Here the question is which of 12 crystals of space group R3 reaches a volume per atom of 11.193 Å³, give or take 0.300 Å³. The volume per atom is computed for one candidate at a time, with LAK in VASP.

The table gives the known mean atomic mass of every candidate.

<table>
<tr><th>candidate</th><th>mean atomic mass (u)</th></tr>
<tr><td>Sc2AlInO6</td><td>33</td></tr>
<tr><td>BaSrScBiO6</td><td>57</td></tr>
<tr><td>BaSrScNbO6</td><td>46</td></tr>
<tr><td>Sc2AlBiO6</td><td>42</td></tr>
<tr><td>Al2GaInO6</td><td>33</td></tr>
<tr><td>TaWMoP3</td><td>92</td></tr>
<tr><td>TaWMoAs3</td><td>114</td></tr>
<tr><td>Mg2HfTiO6</td><td>37</td></tr>
<tr><td>Mg2TiGeO6</td><td>27</td></tr>
<tr><td>ScAlGaInO6</td><td>35</td></tr>
<tr><td>RbKSn8P6O24</td><td>41</td></tr>
<tr><td>TaWMoN3</td><td>84</td></tr>
</table>

For crystals of space group R3, earlier results suggest that the volume per atom is mostly larger where the mean atomic mass is higher. We use this as a guide.

1. We start with TaWMoP3, which gives 15.160 Å³.
2. The value is too high. BaSrScBiO6, whose mean atomic mass is lower at 57 u, comes next and gives 14.736 Å³.
3. The result lies above the target, so we pick Mg2TiGeO6, whose mean atomic mass of 27 u is lower. Its result is 10.134 Å³.
4. Since the result is below the target, the next candidate should have a higher mean atomic mass. We choose Mg2HfTiO6 (37 u), which gives 10.945 Å³.

With this result inside the tolerance, the search stops here, after four runs.